Among 9 crystals that contain ruthenium, the aim is one with a density of 9.499 g/cm³, give or take 0.200 g/cm³. The density is calculated with MACE-MPA-0 in MACE 0.3.16 for one candidate after another.

For every candidate, the mean atomic mass is known in advance, as follows.

```
candidate	mean atomic mass (u)
Al2NiRu (P4/mmm)	53.43
NbIr2RuO8 (Cmmm)	58.87
IrRu7 (P-6m2)	112.46
Ta2RuCN2 (Cm)	83.83
Co2Ni2RuSi10 (Imm2)	41.14
SrRu2PbO6 (I-42m)	59.30
RuO2 (fluorite)	44.36
Ta3Ru3N4 (P4mm)	90.21
GaRu2P (P2_1)	75.71
```

A useful pattern holds for crystals that contain ruthenium in earlier results: a higher mean atomic mass mostly comes with a higher density.

First up is IrRu7, with a result of 13.410 g/cm³. Since the value is above the target, Ta2RuCN2 follows, its mean atomic mass of 83.83 u being lower. It returns 12.238 g/cm³. Too high, then. Next is SrRu2PbO6, whose mean atomic mass of 59.30 u is lower, and it yields 7.751 g/cm³. Going by a straight line through the last two results, the target should sit at a mean atomic mass of about 68.86 u. Next comes GaRu2P (75.71 u), giving 9.142 g/cm³. In the end, no crystal turned up. Between 75.71 u and 83.83 u is where the mean atomic mass of the sought crystal ought to fall, according to both the rule behind the search and the values obtained so far, but every candidate not yet tried lies outside that band. The best near miss was GaRu2P, at 9.142 g/cm³.